# Matching a desired electron affinity within a set of films with (110) faces

We wish to identify which of 12 films with (110) faces comes within 0.100 eV of an electron affinity of 2.071 eV. Each candidate is calculated separately in GPAW with HSE06@PBE. All structures had been relaxed beforehand, using PBEsol. The following table gives the band gap for every candidate. These values were obtained in earlier calculations.

| candidate | crystal structure | film | band gap (eV) |
|---|---|---|---|
| SiGe(110) | zinc blende | 21.5 Å, H-capped | 1.4 |
| CdTe(110) | zinc blende | 9.2 Å | 2.2 |
| BeO(110) | P4_2/mnm | 4.9 Å | 6.8 |
| AlAs(110) | zinc blende | 10.0 Å | 1.4 |
| Ba3Sr2S5(110) | – | 11 Å, Sr at the surface | 2.7 |
| MgF2(110) | rutile | 9.8 Å | 8.1 |
| MgSiP2(110) | I-42d | 4.1 Å | 2.0 |
| NaBr(110) | rock salt | 8.4 Å | 4.8 |
| Cs2SnCl6(110) | Fm-3m | 14.6 Å | 4.0 |
| SnC(110) | zinc blende | 3.6 Å, H-capped | 3.9 |
| KNaCl2(110) | – | 9 Å, Na at the surface | 5.4 |
| SnS2(110) | I-42d | 6.1 Å | 2.0 |

It helps to know a trend seen in earlier results for films with (110) faces: a larger band gap usually comes with a smaller electron affinity. We rely on this trend when picking candidates. Our starting candidate is SnC(110), whose electron affinity is found to be 1.634 eV. The result lies below the target. We therefore turn to Ba3Sr2S5(110), which has a smaller band gap of 2.7 eV, and obtain 2.152 eV. This crystal therefore meets the target of 2.071 eV, and the search is complete. It took two runs.